Our goal is a crystal with a Young's modulus of 103 GPa, within 6 GPa, among 12 crystals of two elements. With PET-OMAD-S in UPET, we calculate one candidate at a time until we find one.

The following table shows the mean nearest-neighbour distance for each candidate, as obtained in earlier calculations.

```
candidate             mean nearest-neighbour distance (Å)
SiGe (wurtzite)                                     2.393
Nb3W (R-3m)                                         2.795
BaO2 (I4/mmm)                                       1.867
NbMo3 (Cmmm)                                        2.704
Mg2Sn (antifluorite)                                2.918
NiSe2 (Pa-3)                                        2.414
NbMo3 (P2/m)                                        2.727
La2Bi (I4/mmm)                                      3.330
NbW6 (C2/m)                                         2.724
LaIr2 (cubic Laves)                                 2.864
ZnTe (rock salt)                                    2.830
BaGe2 (CdI2 type)                                   2.817
```

Earlier results for crystals of two elements show that those with a larger mean nearest-neighbour distance mostly have a lower Young's modulus, and we use this to guide the choice of candidates.

We begin the search with ZnTe, obtaining a Young's modulus of 58 GPa. That falls short of the target, so we move to NbMo3 (Cmmm), which has a smaller mean nearest-neighbour distance of 2.704 Å. The calculation gives 215 GPa. A straight line through the last two results puts the target at a mean nearest-neighbour distance of about 2.794 Å. Nearest remaining: Nb3W (2.795 Å), which gives 104 GPa. This is the crystal we wanted, found after three runs.